The question for BiCl3 (ReO3 type) is at which biaxial strain in the (001) plane its mean nearest-neighbour distance reaches 2.7126 Å, within 0.0030 Å. We are answering it with PET-MAD-S 1.6 calculations in UPET. Only -2, -1, 0, +1 and +2 % are open to us as settings for the runs.

We started at −1 % and got 2.6814 Å. So far the result is too low. Since stretching a crystal usually moves its atoms apart, we moved to +1 % next, and that gave 2.7118 Å. We are now within the tolerance of the target, so no further runs are needed. In total the search took two runs.